The question is at what share of In replaced by Ga the band gap of AlIn3O6 (R3) equals 4.171 eV, give or take 0.090 eV. Each run is an HSE06 calculation in VASP. The geometries used here had been relaxed with LDA first. Calculations can be done at 0, 33.3, 66.7 and 100 % and at no other setting.

We start at 0 % and get 3.659 eV.

We started at the end of the range, and the result came out too low. That leaves settings on one side only. Next is 66.7 %, which gives 4.733 eV.

The last two runs, joined by a straight line, point to about 32 %. So the next run is at 33.3 %, the nearest setting available, and it gives 4.133 eV.

That is within the tolerance, so the search stops here.